### A screen of crystals that contain indium by volume per atom

Here the question is which of 12 crystals that contain indium gives a volume per atom of 29.173 Å³. A deviation of 0.700 Å³ is allowed. The volume per atom is calculated candidate by candidate, using PBEsol in VASP 6.6.1. For each candidate, the mean atomic mass is known in advance. It is shown below.

| candidate | mean atomic mass (u) |
|---|---|
| Y2Al3GaIn2O12 (R3) | 37.51 |
| GaIn2SbN2 (P3m1) | 74.86 |
| Al2Ga3InSb4As2 (C2) | 84.57 |
| InTlSb4 (P6/mmm) | 134.37 |
| Sc4AlIn3N8 (Cm) | 41.46 |
| Ga2InAsP2 (Cm) | 65.19 |
| Al3In2As5 (C2) | 68.52 |
| AlGa2InP3N (Cm) | 48.52 |
| Ga5In2Sb5As2 (Cm) | 95.49 |
| GaInHgS4 (I-4) | 73.34 |
| In2BiP (P3m1) | 117.40 |
| In2AsN (Pmc2_1) | 79.64 |

Among crystals that contain indium, a higher mean atomic mass mostly goes with a larger volume per atom. Earlier results show this. We use it to pick the next candidate. The first calculation is for GaIn2SbN2. It gives a volume per atom of 18.393 Å³. Too low. The next candidate needs a higher mean atomic mass. That is In2BiP, at 117.40 u. Its result is 31.220 Å³. That is too high. So the next crystal should have a lower mean atomic mass. The choice is Al2Ga3InSb4As2, with a mean atomic mass of 84.57 u. It gives 22.067 Å³. The result is below the target. A crystal with a higher mean atomic mass is needed. Ga5In2Sb5As2 has a mean atomic mass of 95.49 u, and it gives 28.362 Å³. The search ends here without a match. The results so far and the guiding rule place the wanted mean atomic mass between 95.49 u and 117.40 u. No untried candidate falls in that range. The closest result came from Ga5In2Sb5As2, with 28.362 Å³.